The aim was to find the biaxial strain in the (001) plane that brings the density of Ni4SiGe3 (Pm) to 7.47 g/cm³, within 0.01 g/cm³. The calculations used PBE in VASP. No setting other than -2, -1, 0, +1 and +2 % is accessible to the calculations.

We started at -2 % and obtained 7.62 g/cm³. So far the result is too high. It is known that stretching a crystal usually lowers its density. The search therefore moves to 0 %. There the value is 7.47 g/cm³. This meets the tolerance. In total, the search required two runs.